Which of 11 crystals of space group R-3 that contain oxygen gives a longitudinal speed of sound of 6.3 km/s? We accept results within 0.1 km/s. Calculations use MACE-MPA-0+D3(BJ) in MACE 0.3.16, one candidate at a time.

The table below gives the known mean atomic mass of each candidate.

```json
[
  {"candidate": "CaPbO3", "mean atomic mass (u)": 59.1},
  {"candidate": "Ce2AlGaO6", "mean atomic mass (u)": 47.3},
  {"candidate": "Mg6TeSeO12", "mean atomic mass (u)": 27.2},
  {"candidate": "LaMg2TaO6", "mean atomic mass (u)": 46.4},
  {"candidate": "Sc2AlGaO6", "mean atomic mass (u)": 28.3},
  {"candidate": "YAlO3", "mean atomic mass (u)": 32.8},
  {"candidate": "Mg3SeO6", "mean atomic mass (u)": 24.8},
  {"candidate": "Sc2GaInO6", "mean atomic mass (u)": 37.0},
  {"candidate": "La2ScAlO6", "mean atomic mass (u)": 44.6},
  {"candidate": "CaZrO3", "mean atomic mass (u)": 35.9},
  {"candidate": "TaNbAg2O6", "mean atomic mass (u)": 58.6}
]
```

The choice is guided by earlier results for crystals of space group R-3 that contain oxygen. They show that a higher mean atomic mass mostly comes with a lower longitudinal speed of sound. First up is Mg3SeO6, with a longitudinal speed of sound of 7.8 km/s. The result is above the target. The next candidate should have a higher mean atomic mass. We take Ce2AlGaO6, whose mean atomic mass is 47.3 u, and get 6.3 km/s. This is the crystal the search was after. It took two runs to find it.